Let's search 13 crystals of three elements for one whose mean nearest-neighbour distance comes to 2.4435 Å, within 0.0200 Å, calculating one candidate at a time with LDA in the unnamed plane-wave code.

Already known for each candidate is its mean atomic mass, shown below.

```
candidate,structure,mean atomic mass (u)
MnNiS2,Imma,44
GeSnO4,P-3m1,43
InBN2,P-3m1,38
Pt3Se4S2,R3,107
In3BN4,P3m1,51
ScInN2,P3m1,47
Co3RuSi8,Pm-3m,42
Cu3AuSn4,C2,108
HfWS4,Pmma,82
Si6Ge5C5,Cm,37
ZnFeCo2,Heusler,60
Y2Ru2O7,Fd-3m,45
Mn3ZnS4,Pm-3m,45
```

Going by earlier results for crystals of three elements, those whose mean atomic mass is higher mostly have a mean nearest-neighbour distance that is larger. That steers the next pick. First up is Si6Ge5C5, at 1.9641 Å. The result lies below the target. The next candidate therefore has a higher mean atomic mass, namely HfWS4 at 82 u, and gives 2.4199 Å. This undershoots. The search turns to Pt3Se4S2, whose mean atomic mass is higher at 107 u. The result is 2.4398 Å. So this is the crystal we were looking for.